## The bulk modulus across crystals that contain niobium: a search for a set value

This search looks for a crystal with a bulk modulus of 105.2 GPa, within 6.0 GPa, among 12 crystals that contain niobium. Each candidate is calculated separately with PET-OMat-S as implemented in UPET. The candidates and their volume per atom, known from earlier calculations, are as follows.

```json
[
  {"candidate": "TiNbAl2Co4", "structure": "P-4m2", "volume per atom (Å³)": 12.929},
  {"candidate": "Zr2HfNbO8", "structure": "Pmm2", "volume per atom (Å³)": 11.321},
  {"candidate": "TiTaNb2C4", "structure": "P2/m", "volume per atom (Å³)": 11.094},
  {"candidate": "Ti2NbVCr2N6", "structure": "P-3m1", "volume per atom (Å³)": 9.426},
  {"candidate": "Zr2NbNiSi4", "structure": "Pm", "volume per atom (Å³)": 15.860},
  {"candidate": "ZrNb5CN5", "structure": "P3m1", "volume per atom (Å³)": 11.198},
  {"candidate": "Hf3Nb5N8", "structure": "Pmm2", "volume per atom (Å³)": 11.188},
  {"candidate": "NbGaCo2", "structure": "P4/mmm", "volume per atom (Å³)": 13.095},
  {"candidate": "NbAl5", "structure": "R-3c", "volume per atom (Å³)": 16.367},
  {"candidate": "TaNbB2", "structure": "Cc", "volume per atom (Å³)": 11.466},
  {"candidate": "Nb3Co3SiGe2", "structure": "P-62m", "volume per atom (Å³)": 14.104},
  {"candidate": "TaNb3Sb2As2", "structure": "Pmm2", "volume per atom (Å³)": 19.719}
]
```

Earlier results show that for crystals that contain niobium the bulk modulus is mostly lower when the volume per atom is larger. The choice of candidates follows this trend.

For the first candidate, TiTaNb2C4, the bulk modulus comes out as 284.4 GPa.

Since the value exceeds the target, the search moves to a larger volume per atom and takes NbAl5 (16.367 Å³). Its result is 105.0 GPa.

With this result the target of 105.2 GPa is met within the tolerance, and the search among the crystals ends here.